Which of these 13 films that contain phosphorus has a work function of 4.84 eV, to within 0.02 eV? We find out by calculating candidates one after another with LDA in VASP 6.6.1.

Here is the mean nearest-neighbour distance of each candidate, taken from earlier calculations:

| candidate | crystal structure | film | mean nearest-neighbour distance (Å) |
|---|---|---|---|
| TaNbAsP(100) | Imm2 | 5.0 Å | 2.461 |
| WP2(010) | Cmc2_1 | 16.6 Å | 2.265 |
| PdPTe(010) | Cm | 3.6 Å | 2.306 |
| Ga3SbAsP(100) | Imm2 | 6.0 Å | 2.416 |
| Mo3AsP2(10-10) | – | 8 Å, As at the surface | 2.380 |
| GaBP2(11-20) | R3m | 5.2 Å | 1.994 |
| GaP(0001) | R-3m | 12.6 Å | 2.301 |
| Os2P2NCl(010) | Pc | 16.8 Å | 2.062 |
| MoP(10-10) | – | 8 Å, P at the surface | 2.363 |
| W4SbP3(100) | – | 11 Å, Sb at the surface | 2.493 |
| MnNiP(010) | Pnma | 3.4 Å | 2.217 |
| B3SbAsP(11-20) | P3m1 | 5.1 Å | 1.990 |
| ZnSnP2(110) | I-42d | 5.9 Å | 2.360 |

For films that contain phosphorus, earlier results point to a trend: as the mean nearest-neighbour distance goes up, the work function mostly goes down. So a larger mean nearest-neighbour distance suggests a smaller work function, and we pick accordingly.

1. The first candidate is MnNiP(010), and its work function comes out at 4.99 eV.
2. Since the value is too high, we try PdPTe(010), which has a larger mean nearest-neighbour distance of 2.306 Å. Result: 4.95 eV.
3. Too high. Next is MoP(10-10), whose mean nearest-neighbour distance is larger at 2.363 Å, and it gives 5.02 eV.
4. The result for MoP(10-10) goes the opposite way from what the rule of thumb suggests. Clearly more than mean nearest-neighbour distance is at play here. We keep going. Since the value is too high, we try TaNbAsP(100), which has a larger mean nearest-neighbour distance of 2.461 Å. Result: 4.84 eV.

This crystal fits the requirement, which wraps up the search after four runs.